# The minimum direct gap of crystals that contain tantalum and the choice of a candidate

The search is for a crystal among 9 crystals that contain tantalum whose minimum direct gap is 0.51 eV, within 0.05 eV. Candidates are calculated one at a time with LDA in GPAW. Relaxation of the crystal structures had been done with PBE+D3(BJ) before the present calculations.

The search can draw on the mean atomic mass of each candidate, already known and given in the table below.

```json
[
  {"candidate": "TaBiBr8", "structure": "P2/m", "mean atomic mass (u)": 102.92},
  {"candidate": "TaPBr8", "structure": "P2/m", "mean atomic mass (u)": 85.12},
  {"candidate": "TaVSe5", "structure": "Pm", "mean atomic mass (u)": 89.54},
  {"candidate": "KYScTaO6", "structure": "P4mm", "mean atomic mass (u)": 44.99},
  {"candidate": "TaReMo2S8", "structure": "Pmm2", "mean atomic mass (u)": 67.96},
  {"candidate": "Ta2PtP3F3", "structure": "Cm", "mean atomic mass (u)": 78.54},
  {"candidate": "Ta2PdBr3N3", "structure": "Cm", "mean atomic mass (u)": 83.34},
  {"candidate": "TaAsBr8", "structure": "P2/m", "mean atomic mass (u)": 89.51},
  {"candidate": "KYTaBiO6", "structure": "P4mm", "mean atomic mass (u)": 61.39}
]
```

Since earlier results for crystals that contain tantalum mostly pair a higher mean atomic mass with a smaller minimum direct gap, the candidates are chosen accordingly. First, KYScTaO6 is calculated. Its minimum direct gap comes out as 2.38 eV. Since the value is too high, TaAsBr8 is chosen next for its higher mean atomic mass of 89.51 u. It yields 0.53 eV. This crystal is therefore the one sought, and the search ends.